**Matching a required mean nearest-neighbour distance within a set of crystals of space group P4/n**

The objective was a mean nearest-neighbour distance of 2.9926 Å, within 0.0700 Å, from one of 10 crystals of space group P4/n. Candidates were calculated one after another in VASP 6.6.1 with PBEsol.

The candidates and their known mean atomic mass were as follows.

| candidate | mean atomic mass (u) |
|---|---|
| RbInH8N4 | 18.88 |
| CrMoO6 | 30.49 |
| WMoO6 | 46.97 |
| VPO5 | 23.13 |
| Ca5Br8Cl2 | 60.70 |
| RbGaH8N4 | 15.66 |
| Fe2CoNi2 | 57.60 |
| MoPO5 | 29.56 |
| Pb5Br8Cl2 | 116.41 |
| RbScH8N4 | 13.89 |

Previous results for crystals of space group P4/n had shown that a higher mean atomic mass was mostly accompanied by a larger mean nearest-neighbour distance, and the next pick was based on this. The search started with VPO5, which gave 1.5507 Å. Since the value fell short of the target, Pb5Br8Cl2 was chosen for its higher mean atomic mass of 116.41 u. The result was 3.0270 Å. This crystal matched the requirement, and the search ended after two runs.